Which of 9 films with (100) faces had an electron affinity of 3.726 eV, within 0.090 eV? To find out, we calculated the electron affinity of one candidate at a time, using PBE in VASP.

For each candidate, the band gap was available from earlier calculations, and we gathered these values into the table below.

```
candidate       crystal structure    film  band gap (eV)
ZnHg4Te5(100)               I-4m2   4.6 Å            1.3
Sr2ZrHfO6(100)               I4/m   5.8 Å            3.6
In2AsP(100)                Pmn2_1   8.6 Å            1.0
RbAlF4(100)                P4/mbm  10.4 Å            6.0
CdHg4Se5(100)               I-4m2   8.9 Å            0.7
HfWO4(100)                    P-1   5.0 Å            0.4
Pb3TeSe2(100)                Immm   9.6 Å            0.8
MgSiO3(100)                  C2/m  20.8 Å            3.2
ZrGeO4(100)                 I-4m2   5.8 Å            2.5
```

Among films with (100) faces, a larger band gap had mostly gone together with a smaller electron affinity in earlier results. This pattern helped us decide which candidate to try. Our first calculation was for MgSiO3(100), which gave 3.379 eV. The result was below the target. We therefore picked ZnHg4Te5(100), with a smaller band gap of 1.3 eV, and got 3.779 eV. Since this matched the target of 3.726 eV closely enough, we had found the crystal we wanted.